Finding the pressure that gives ZnTe (wurtzite) a target lattice parameter c

The goal is a lattice parameter c of 6.93 Å, within 0.01 Å, for ZnTe (wurtzite), and the setting we vary is the pressure. All runs use PBEsol in VASP. The calculations can only be carried out at 0, 1.5, 3 and 4.5 GPa, so the answer has to come from among these settings.

At 0 GPa, the first calculation yields 7.05 Å. Our current value is too high. Physics points the way here: pressure usually shortens the lattice parameters. Following that, we moved to 1.5 GPa and obtained 6.99 Å.

Fitting a straight line through the two most recent results gives about 3.0 GPa, and the nearest setting, 3 GPa, yields 6.93 Å. This meets the tolerance, and the search is finished.

Taken together, the calculations above make up the following sequence of runs.

```
pressure (GPa)  c (Å)
0                7.05
1.5              6.99
3                6.93
```